The search looks among 12 crystals that contain oxygen for one with a band gap of 0.60 eV, within 0.10 eV. Each candidate is calculated in turn with PBE in CP2K.

For each candidate, the mean nearest-neighbour distance was calculated earlier. These values appear below.

```
candidate   structure  mean nearest-neighbour distance (Å)
LaYTaNbO8          P2                               1.9941
CsLi6BiO6        R-3m                               2.1069
ZnIn2PbO6       P-6m2                               2.1069
TiSn3O8           R-3                               2.0405
ZnCdCu2O4      P4/mmm                               2.2258
CeHf3O8         Pm-3m                               2.2178
MgO          P4_2/mnm                               1.9828
ZrRuPb2O6        Pmm2                               2.1147
SrPbO3           Cmcm                               2.3003
NaClO4           Cmcm                               1.6585
CrAgMoBiO8        I-4                               1.8612
LaYV2O8         I-4m2                               1.8399
```

For crystals that contain oxygen, earlier results link a larger mean nearest-neighbour distance with a smaller band gap in most cases. The choice of the next candidate followed this rule.

The search begins with MgO, which gives 2.98 eV.

This exceeds the target. SrPbO3 is chosen next, since its mean nearest-neighbour distance of 2.3003 Å is larger. The result is 0.57 eV.

The crystal meets the condition. The search took two runs.